Target: net spin moment per atom of 1.160 μB ± 0.070 μB among 13 films that contain manganese. Candidates are calculated one by one with PBE in GPAW.

Known densities of states near the Fermi level of the candidates, from earlier calculations:

| candidate | crystal structure | film | DOS within 0.2 eV of the Fermi level (states/eV per atom) |
|---|---|---|---|
| Mn3Zn2Al(110) | P4/mmm | 3.9 Å | 0.898 |
| MnFe2Co2(001) | C2/m | 9.1 Å | 1.030 |
| BaMn2P2(101) | I4/mmm | 3.6 Å | 0.894 |
| MnFeTe2(10-10) | P-3m1 | 3.6 Å | 0.922 |
| MnNi2Ge(110) | Heusler | 4.1 Å | 0.688 |
| MnO(110) | – | 9 Å, Mn at the surface | 0.577 |
| MnFeGe4(100) | I422 | 11.9 Å | 0.611 |
| MnB(001) | Pnma | 8.2 Å | 0.646 |
| MnCu5(001) | P2/m | 12.7 Å | 0.450 |
| MnGe(001) | P2_13 | 7.1 Å | 0.710 |
| MnNi2Si(110) | Heusler | 8.1 Å | 0.605 |
| CsMn2P2(101) | I4/mmm | 7.4 Å | 0.438 |
| MnNiTe2(10-10) | P-3m1 | 3.5 Å | 0.690 |

For films that contain manganese, earlier results link density of states near the Fermi level and net spin moment per atom: where the density of states near the Fermi level is higher, the net spin moment per atom is mostly larger as well. This sets the order of the search. Starting with CsMn2P2(101): 0.978 μB. The result is too low. Moving to a higher density of states near the Fermi level, MnCu5(001) at 0.450 states/eV per atom gives 0.618 μB. The rule of thumb fails for MnCu5(001): its result moved away from the target. So density of states near the Fermi level is not the only factor. The search goes on. To bring the value up, MnFeGe4(100) is chosen for its higher density of states near the Fermi level (0.611 states/eV per atom). Result: 0.561 μB. MnFeGe4(100) does not follow the trend in density of states near the Fermi level and moves away from the target. Proceeding with the remaining candidates. To bring the value up, MnGe(001) is chosen for its higher density of states near the Fermi level (0.710 states/eV per atom). Result: 1.199 μB. The result is close enough to 1.160 μB, and the search ends with this crystal.